**Searching crystals that contain molybdenum for a target effective electron mass**

Which of 9 crystals that contain molybdenum has an effective electron mass of 1.4 mₑ, within 0.1 mₑ? We calculate the effective electron mass for one candidate at a time, using PBEsol in ABINIT 10.8.3. The table below lists the band gap of each candidate. These values come from earlier calculations.

| candidate | band gap (eV) |
|---|---|
| Al2MoO6 (P-31m) | 1.688 |
| K3Mo2ClO7 (P6_3/mmc) | 3.323 |
| CaMo2PbO8 (I-4) | 2.678 |
| La2MoO6 (P-31m) | 1.758 |
| Tl2MoO6 (P-31m) | 1.016 |
| Sr2ZnMoO6 (I4/m) | 2.216 |
| CdMoSiO6 (P312) | 1.812 |
| WMoPb2O8 (I-4) | 2.777 |
| Ba2ZnMoO6 (Fm-3m) | 2.239 |

I used a trend from earlier results for crystals that contain molybdenum. In these, a larger band gap mostly comes with a larger effective electron mass.

First we calculate CaMo2PbO8. It gives 2.0 mₑ. That value is too high. We move to a smaller band gap and take Ba2ZnMoO6, whose band gap is 2.239 eV. The result is 1.4 mₑ. This is within the tolerance. So this crystal is the one, found after two runs.